Among 10 crystals of space group I4/mmm, one with a volume per atom of 16.1 Å³, within 0.6 Å³, was sought by calculating candidates in sequence with VASP and revPBE.

For all candidates the mean atomic mass is known beforehand, as shown here.

```
candidate  mean atomic mass (u)
Cu3O2                        45
Rb3Ba                        98
BaO2                         56
SrCu2As2                     73
Ga                           70
Ta3Cu                       152
Sb                          122
WSi2                         80
BaNi2P2                      63
In                          115
```

In earlier results for crystals of space group I4/mmm, those with a higher mean atomic mass mostly had a larger volume per atom. I relied on this when choosing the next candidate.

A first calculation for BaNi2P2 gave 19.1 Å³. As the result was above the target, the next candidate needed a lower mean atomic mass. BaO2, with 56 u, gave 18.0 Å³. With the result too high, a lower mean atomic mass was called for, and Cu3O2 (45 u) came next, giving 12.6 Å³. The results and the search rule place the wanted crystal at a mean atomic mass between 45 u and 56 u. Because no untried candidate lies in that range, the search ends here after three runs. Of the crystals computed, BaO2 came nearest, at 18.0 Å³.